**Finding a crystal with the right surface energy among films that contain vanadium**

Which of these 12 films that contain vanadium has a surface energy of 0.787 J/m²? We accept anything within 0.100 J/m² and check candidates one by one with r2SCAN calculations in the unnamed plane-wave code.

Here is the mean nearest-neighbour distance for each candidate, known from earlier calculations:

```
candidate,crystal structure,film,mean nearest-neighbour distance (Å)
V2CoRuGe2(100),Pmn2_1,9.4 Å,2.34
VWN2(100),Imm2,8.4 Å,2.05
VSbO4(100),I-4m2,3.9 Å,1.79
VMo4Si2Ge(101),I4/mcm,6.5 Å,2.53
CaVO3(100),Pnma,10.6 Å,1.93
V2C(11-20),CdI2 type,5.7 Å,1.96
V8Au(110),I4/mmm,18.8 Å,2.54
V2In(100),I4/mmm,7.9 Å,2.54
VO2(100),Pnma,18.5 Å,1.83
MgVO3(010),Cmcm,20.3 Å,1.82
TaNb3V2C6(100),C2/m,13.8 Å,2.10
Na3VO4(100),I-42m,5.0 Å,1.88
```

Among films that contain vanadium, earlier results show that a larger mean nearest-neighbour distance mostly comes with a higher surface energy. This guides which candidate we try next.

We begin with V2In(100). The calculation gives 2.248 J/m². Too high. TaNb3V2C6(100), whose mean nearest-neighbour distance is 2.10 Å, is smaller in mean nearest-neighbour distance and gives 3.101 J/m². With TaNb3V2C6(100) we actually got further from the target, which the rule of thumb didn't predict. Clearly the mean nearest-neighbour distance doesn't decide everything. Since the value is too high, the next candidate should have a smaller mean nearest-neighbour distance. VSbO4(100), with 1.79 Å, gives 0.026 J/m². Linearly, the last two results point to a mean nearest-neighbour distance near 1.87 Å. The closest candidate still open is Na3VO4(100) at 1.88 Å, which gives 0.765 J/m². That settles it: this is the crystal we were looking for, found after four runs.